This search looked for the biaxial strain in the (010) plane that brought the band gap of AlInO3 (Cm) to 1.876 eV, within 0.010 eV, using PBE calculations in CP2K. Relaxed structures were taken from prior PBEsol calculations. Runs were possible only at -0.8, 0, +0.8 and +1.6 %.

At 0 %, the first result was 2.058 eV.

The result lay above the target, and a second point was needed to find the direction. At +1.6 % the value was 1.879 eV. This met the target within the tolerance. In all, two runs were made.